Among 12 crystals of space group Cm that contain antimony, we seek one with a bulk modulus of 56.69 GPa (within 2.00 GPa). Candidates are calculated singly, with MACE-MPA-0+D3(BJ) in MACE, until one meets this.

Earlier calculations give the mean nearest-neighbour distance for every candidate, as set out in the following table.

```
candidate,mean nearest-neighbour distance (Å)
GaAlSb2,2.650
Bi5SbS9,2.748
In3Sb3Te4SeS4,2.748
In6SbAs2P3,2.591
Ga6SbAsP4,2.388
Bi3Sb3Te6SeS2,2.979
BiSb3S6,2.687
Ga2InSb2As,2.572
Al2BSbAs2,2.256
Ga3In3Sb4AsP,2.572
Bi5SbTe4S5,2.847
Ga3SbAsP,2.426
```

For crystals of space group Cm that contain antimony, previous results indicate that the bulk modulus is mostly lower where the mean nearest-neighbour distance is larger. The search makes use of this when choosing the next crystal. First, BiSb3S6 is calculated, giving 31.30 GPa. Since the value falls short of the target, the next candidate should have a smaller mean nearest-neighbour distance. This is Ga6SbAsP4, at 2.388 Å, which yields 79.01 GPa. The result is above the target. We therefore move to a larger mean nearest-neighbour distance and take GaAlSb2 (2.650 Å), which gives 57.84 GPa. The result fits the target, so this is the crystal in question. In all, three runs were made.